I went looking among 10 crystals of three elements for one with a formation energy of -0.4441 eV/atom (tolerance 0.1000 eV/atom), running ABINIT 10.8.3 with PBEsol on one candidate after another. I already had the mean nearest-neighbour distance of every candidate from previous calculations, listed below.

```
candidate,structure,mean nearest-neighbour distance (Å)
TiSi2O6,C2,1.642
LuAl3O6,R3,1.900
Na3LiO2,Pn-3m,2.318
TiNb2Si6,C222,2.558
Rb2CrF6,Fm-3m,2.096
BaSr2Hg3,P-3m1,3.397
Li8S3O,Pm-3m,2.239
NaTaO3,Fd-3m,2.102
AgInTe2,I-42d,2.768
SrSO3,P2_1/m,1.750
```

For crystals of three elements, previous results suggest that a larger mean nearest-neighbour distance tends to mean a higher formation energy, and I picked candidates accordingly. I began with SrSO3 and found a formation energy of -2.2837 eV/atom. That was too low. I tried Na3LiO2 next, with a mean nearest-neighbour distance of 2.318 Å, which is larger, and found -1.2873 eV/atom. From a linear estimate based on the last two results, the target should be near a mean nearest-neighbour distance of 2.799 Å. The closest remaining candidate is AgInTe2, at 2.768 Å, which gave -0.2132 eV/atom. Joining the last two results with a straight line, I expected the target at a mean nearest-neighbour distance of roughly 2.671 Å. So I took TiNb2Si6 (2.558 Å) and got -0.6750 eV/atom. I've now made four runs in total and found no crystal that fits. Given the rule I followed in choosing candidates, the results point to a mean nearest-neighbour distance somewhere from 2.558 Å to 2.768 Å, yet no remaining candidate sits in that interval. AgInTe2 came nearest, with -0.2132 eV/atom.